## Pressure as a means of setting the volume per atom of Rb2TaNbO6 (Pmm2)

For Rb2TaNbO6 (Pmm2), we seek the pressure that brings the volume per atom to 13.905 Å³, allowing a deviation of 0.080 Å³. The values come from SIESTA calculations with PBE. Calculations are available at 0, 5, 10 and 20 GPa and at no other settings.

Starting at 5 GPa gives a value of 13.263 Å³. It is known that pressure lowers the volume per atom. Given a value that is too low, the search turns to 0 GPa, where the result is 13.906 Å³. Here the result agrees with the target of 13.905 Å³ to within the tolerance, and the search closes after two runs. If the runs are interpolated, the setting for exactly 13.905 Å³ comes out at about 0.01 GPa.